This record follows a search through 14 crystals of space group Cm for a band gap of 2.12 eV, within 0.07 eV. Each candidate is calculated in turn with MS2, using VASP 6.6.1. The atomic positions and cell shapes were taken from a prior relaxation with PBE. Each candidate's mean atomic mass is known in advance and appears in the table below.

```json
[
  {"candidate": "Ge11C", "mean atomic mass (u)": 67.58},
  {"candidate": "Ta2NbN3", "mean atomic mass (u)": 82.80},
  {"candidate": "GaInN2", "mean atomic mass (u)": 53.14},
  {"candidate": "Zn3CdO4", "mean atomic mass (u)": 46.57},
  {"candidate": "Al4In2As5P", "mean atomic mass (u)": 61.93},
  {"candidate": "Al3Ga3Bi2SbAs3", "mean atomic mass (u)": 87.88},
  {"candidate": "Ta2SbPS2", "mean atomic mass (u)": 96.46},
  {"candidate": "Ge2SnSe3", "mean atomic mass (u)": 83.48},
  {"candidate": "CoH4BrClO2", "mean atomic mass (u)": 23.37},
  {"candidate": "In2AsP", "mean atomic mass (u)": 83.88},
  {"candidate": "Ga4AsP3", "mean atomic mass (u)": 55.84},
  {"candidate": "InBN2", "mean atomic mass (u)": 38.41},
  {"candidate": "Al3GaB2P6", "mean atomic mass (u)": 29.84},
  {"candidate": "InAlN2", "mean atomic mass (u)": 42.45}
]
```

Earlier results for crystals of space group Cm show that those with a higher mean atomic mass mostly have a smaller band gap. This guides the choice of the next candidate.

We start with Ge2SnSe3. Its band gap is 0.17 eV.

Too low. Moving to a lower mean atomic mass, the search takes CoH4BrClO2, at 23.37 u, which returns 2.11 eV.

The search therefore ends with this crystal.